For Ru5Si3 (Pbam), we search for the biaxial strain in the (001) plane that gives a mean nearest-neighbour distance of 2.4208 Å, with a tolerance of 0.0005 Å. The calculations use PBEsol in VASP. The settings we are able to run are -0.8, 0, +0.8 and +1.6 %, and no others.

The first setting is +0.8 %, which gives 2.4239 Å.
It helps to remember that stretching a crystal usually moves its atoms apart. Our value is too high, so 0 % is the next setting on the right side, and it gives 2.4207 Å.
That falls within the tolerance, so the search is finished.